To determine at which biaxial strain in the (0001) plane the in-plane stress of Si2Ge5Sn (R3m) comes to -2.0 GPa (within 0.2 GPa), we performed a series of GFN1-xTB calculations with tblite. Runs can be carried out only at -1.5, -0.75, +0.75 and +1.5 %, with no intermediate settings.

The first run, at +0.75 %, gives 0.9 GPa.

With the current value too high, the choice of the next setting follows from the fact that more stretching needs more tensile stress. Accordingly, -1.5 % is calculated next and yields -2.0 GPa.

This value is within the tolerance, so the search ends after two runs.